Search over share of Mo replaced by Ta for a target lattice parameter b in WMo3 (Immm)

At which share of Mo replaced by Ta does the lattice parameter b of WMo3 (Immm) come to 4.4449 Å, within 0.0008 Å? We answer this with calculations using PET-OMAD-S in UPET. The setup permits runs at 0, 3.7, 6.67 and 16.67 %. No intermediate or further settings enter the calculation.

The first run, at 3.7 %, gives 4.4421 Å. The result falls short of the target. We test 0 % to learn which way the value moves and get 4.4385 Å.

From a linear estimate through the last two points, the target lies at about 6.6 %. At the nearest setting, 6.67 %, we find 4.4447 Å. The value falls within the tolerance. We stop the search.